At which share of Sn replaced by Si does the density of Sn (I4_1/amd) reach 7.346 g/cm³, within 0.100 g/cm³? LDA calculations in SIESTA 5.4.2 answer this. The entries for this crystal cover 0, 12.5, 50, 75 and 100 % and no other settings.

Starting at 12.5 %, the run gives 7.031 g/cm³. This is too low, and one run does not show which way to go, so a second run is made at 50 %. It gives 5.795 g/cm³. By linear estimate from the last two runs, the target lies near 3 %. The run at 0 %, the closest setting available, gives 7.394 g/cm³. The result meets the target of 7.346 g/cm³ within the tolerance. The search is complete.